To locate the biaxial strain in the (001) plane that brings the volume per atom of YSc2In2N5 (Imm2) to 12.26 Å³ (tolerance 0.04 Å³), we carried out a series of r2SCAN calculations with VASP. Calculations are available only at the following settings: -2, -1, 0, +1 and +2 %.

The first run, at +2 %, gives 13.00 Å³. Because stretching a crystal usually gives it more volume, a value that is too high indicates on which side the target lies. The next run was therefore made at 0 % and yielded 12.62 Å³. From a linear estimate based on the last two runs, the target should be reached near -1.9 %. The run at -2 %, the nearest available setting, gives 12.27 Å³. This lies within the tolerance of the target value, and the search therefore stops here.